### Selecting from films that contain phosphorus by ionisation energy

Which of 9 films that contain phosphorus has an ionisation energy of 5.797 eV, within 0.050 eV? We calculate the ionisation energy one candidate at a time with HSE06@PBE in GPAW 26.7.0. All structures were relaxed with PBE before these calculations. Earlier calculations supply the band gap for all candidates. We list them in the table below.

| candidate | crystal structure | film | band gap (eV) |
|---|---|---|---|
| GaAlP2(11-20) | P3m1 | 3.9 Å | 2.9 |
| Al6Sb2AsP3(100) | C2 | 6.1 Å | 1.0 |
| Al4GaAs2P3(100) | Imm2 | 4.0 Å | 2.8 |
| Al2GaAs2P(010) | Imm2 | 6.0 Å | 1.1 |
| K3P(0001) | P6_3/mmc | 15.2 Å | 0.8 |
| Ga3SbAsP(100) | Imm2 | 8.2 Å | 1.3 |
| AlBPN(11-20) | P3m1 | 11.1 Å | 2.3 |
| AlP(11-20) | wurtzite | 11.7 Å | 2.6 |
| Ga2PN(11-20) | – | 8 Å, N at the surface | 1.8 |

Earlier results on films that contain phosphorus guide the search. In that group, crystals whose band gap is larger mostly have a higher ionisation energy.

The first candidate is GaAlP2(11-20), and its ionisation energy comes out as 6.375 eV. Too high, so we turn to a smaller band gap and pick AlP(11-20) (2.6 eV). The result is 6.230 eV. A linear estimate from the last two results suggests a band gap of roughly 1.7 eV. The closest remaining candidate is Ga2PN(11-20) (1.8 eV), which yields 5.767 eV. The result satisfies the target 5.797 eV, so the search ends here. It takes three runs.